I tried to determine the biaxial strain in the (0001) plane at which LaYScAlO6 (R3) reaches a band gap of 4.265 eV, allowing a deviation of 0.030 eV. All runs were done with PBEsol in GPAW 26.7.0. I could only run the calculations at -0.8, 0, +0.8 and +1.6 %.

I began with a run at -0.8 %, which gave 4.710 eV. I began with the extreme setting, but the value it gave was too high. All remaining settings lay on one side of it. With +0.8 % I obtained 4.370 eV. The straight line through the two most recent points meets the target at about +1.29 %, so I chose +1.6 % as the nearest possible setting. This gave 4.205 eV. I found no setting that works. The neighbouring settings +0.8 % and +1.6 % give results on either side of 4.265 eV, yet both are outside the tolerance. Of the two, +1.6 % comes closest with 4.205 eV, and a linear estimate puts the target at about +1.31 %.